### Finding the pressure that gives CsOs2O6 (Fd-3m) a target lattice parameter a

Which pressure brings the lattice parameter a of CsOs2O6 (Fd-3m) to 10.07 Å, give or take 0.01 Å? The answer comes from MACE-MPA-0 calculations in MACE. At present, the runs are limited to 0, 3, 6, 9 and 12 GPa.

The first run, at 0 GPa, gives 10.29 Å. The value so far is too high. Since pressure usually shortens the lattice parameters, the next run uses 6 GPa, which gives 10.13 Å. Drawing a straight line through the last two results puts the target near 8.3 GPa. The closest setting on offer, 9 GPa, gives 10.06 Å. Since this lies within the tolerance of the target, no further runs are needed.